Volume per atom of RhRu11 (Amm2) versus biaxial strain in the (010) plane: search for a target value

The aim is to find the biaxial strain in the (010) plane at which the volume per atom of RhRu11 (Amm2) reaches 14.6 Å³, within 0.1 Å³. Calculations with GFN1-xTB in tblite are used. The available settings are limited to -2.4, -1.2, 0, +1.2 and +2.4 %.

At 0 %, the first run yields 14.1 Å³. As the value is too low and stretching a crystal usually gives it more volume, the next run uses +2.4 %. The result is 14.6 Å³. With 14.6 Å³ at +2.4 %, the search ends after two runs.